A target density among crystals that contain oxygen

We have 14 crystals that contain oxygen and want the one whose density is 3.26 g/cm³, give or take 0.20 g/cm³. Using MACE-MPA-0+D3(BJ) in MACE 0.3.16, we compute the density candidate by candidate. For each candidate we already know the mean atomic mass, shown in the table below.

| candidate | structure | mean atomic mass (u) |
|---|---|---|
| LaLu5Sc2O12 | Cm | 65 |
| Si3SnO8 | C2 | 28 |
| Zn2Al2GaInO8 | Cm | 36 |
| LaTaSn2O6 | C2/m | 65 |
| CaLi4B2O6 | Pnnm | 14 |
| MgIn2O4 | spinel | 45 |
| MgSiO3 | R-3c | 20 |
| Sn5O6 | P2_1/c | 63 |
| MgZn5O6 | P31m | 37 |
| SiGe3O8 | C2 | 31 |
| Rb2Ag2SiGeO6 | C2 | 49 |
| KYSn2O6 | I-42m | 46 |
| Zn2Al3InO8 | Cm | 32 |
| In2IBrO2 | P4mm | 78 |

The choice is guided by earlier results for crystals that contain oxygen, in which those with a higher mean atomic mass mostly have a higher density. Our first calculation, for CaLi4B2O6, gives 2.38 g/cm³. Too low, so we move to a higher mean atomic mass and try MgSiO3 (20 u), which gives 3.15 g/cm³. So this is the crystal we wanted, and the search ends here.